Goal: a mean nearest-neighbour distance of 2.718 Å for LaAlGe (I4_1md), within 0.001 Å, set by biaxial strain in the (001) plane. All runs are PBEsol calculations in VASP 6.6.1. The answer must come from runs at 0, +1.2, +2.4 and +3.6 %, since these are the only settings that can be computed.

A first calculation at 0 % yields 2.725 Å. The first run already used a setting at the end of the range, and its value came out too high. That leaves only the settings on one side of it, so the next run uses +2.4 %. It gives 2.718 Å. The result lies within the tolerance, and no further runs are needed.